## Adjusting share of Ni replaced by Ag to reach a target mean nearest-neighbour distance for AlNi (CsCl type)

Search over share of Ni replaced by Ag for AlNi (CsCl type): the mean nearest-neighbour distance should come to 2.48 Å within 0.01 Å. Calculations: r2SCAN+rVV10, the unnamed code. Only the settings 0, 25, 50, 87.5 and 100 % are open for runs.

Initial setting 87.5 % gives 2.66 Å. The value is above the target, and the direction is not yet known. Second run at 50 % gives 2.61 Å. Still short of the target. Going further, to 25 %, gives 2.55 Å. Right direction, not far enough. Next at 0 %: 2.47 Å. This is within the tolerance, so the search ends.